# Search for a prescribed minimum direct gap among crystals of space group R32

PBEsol calculations in SIESTA 5.4.2, one candidate at a time, are used to find which of 13 crystals of space group R32 reaches a minimum direct gap of 4.47 eV within 0.10 eV.

Already known for all candidates is the mean atomic mass, shown below.

\begin{tabular}{lr}
\hline
candidate & mean atomic mass (u) \\
\hline
CaZrAl2O6 & 28.1 \\
LaLuIn2O6 & 64.0 \\
YGa3B4O12 & 26.7 \\
CaZrGa2O6 & 36.7 \\
YAlO3 & 32.8 \\
YAlS3 & 42.4 \\
YAlSe3 & 70.6 \\
GaInO3 & 46.5 \\
ScAlO3 & 24.0 \\
BaZrAl2O6 & 37.9 \\
SrZrAl2O6 & 32.9 \\
KLiTa2O6 & 50.4 \\
ZrGa2PbO6 & 53.4 \\
\hline
\end{tabular}

The choice is guided by earlier results for crystals of space group R32: those with a higher mean atomic mass mostly have a smaller minimum direct gap.

The calculation begins with YAlO3 and yields 4.28 eV. The result falls short of the target. Next is CaZrAl2O6, with a lower mean atomic mass of 28.1 u, which yields 3.69 eV. Against the rule of thumb, the value for CaZrAl2O6 moved away from the target. The mean atomic mass is therefore only a partial guide, and the search proceeds. Since the value lies below the target, we turn to ScAlO3, whose mean atomic mass is lower at 24.0 u. It gives 4.47 eV. This crystal meets the target of 4.47 eV, ending the search after three runs.